Which shear strain between [0001] and [1-100] gives Al2AsP (R3m) a band gap of 1.15 eV, within 0.01 eV? This is determined with PBEsol in GPAW with local orbitals. No settings other than 0, +1.2, +2.4 and +3.6 % are available for runs.

The first run, at 0 %, gives 1.28 eV. The result of the first run, made at an end of the range, is too high. Only settings on one side are left, and +1.2 % comes next, giving 1.24 eV. The last two runs, joined by a straight line, put the target at about +3.9 %. The run at +3.6 %, nearest available, gives 1.15 eV. Result at +3.6 %: 1.15 eV. This meets the target of 1.15 eV.